## Tuning the band gap of MgZn2O3 (Imm2) by pressure

My aim in this section is to find the pressure at which MgZn2O3 (Imm2) attains a band gap of 1.67 eV, to within 0.01 eV. The calculations were done with vdW-DF-cx, using SIESTA. The available data are limited to the settings 0, 5, 10 and 15 GPa.

A first calculation at 0 GPa yields 1.57 eV. I began at one end of the range of settings, and the result there was too low. All remaining candidates lie on the opposite side, so the second run uses 5 GPa. It gives 1.67 eV. This meets the target of 1.67 eV within the tolerance, which concludes the search.